This workflow searches for the biaxial strain in the (010) plane that brings the mean nearest-neighbour distance of HfTi3Si4 (Pmmm) to 2.610 Å (tolerance 0.003 Å). Each run is a PET-MAD-S 1.6 calculation in UPET. No intermediate settings are available, as runs are limited to -1, -0.5, 0, +0.5 and +1 %.

The first run, at 0 %, gives 2.623 Å. Because stretching a crystal usually moves its atoms apart and the current value is too high, the workflow selects -1 % as the next setting. It returns 2.596 Å. Drawing a straight line through the two most recent points suggests about -0.48 %. The closest setting that can be used is -0.5 %, yielding 2.609 Å. As this falls within the tolerance, the search is complete after three runs.